For MgPbBi2 (P4/mmm), the in-plane stress should be 0.71 GPa, within 0.10 GPa. Which biaxial strain in the (001) plane gives this? PBEsol calculations in VASP 6.6.1 are used to find out. The choice of setting is limited to -2.4, -1.2, +1.2 and +2.4 %.

First run: +2.4 %. Result: 1.02 GPa.

The value so far is too high. We know that more stretching needs more tensile stress. So the next setting is +1.2 %. It gives 0.73 GPa.

The value lies within the tolerance, so we stop.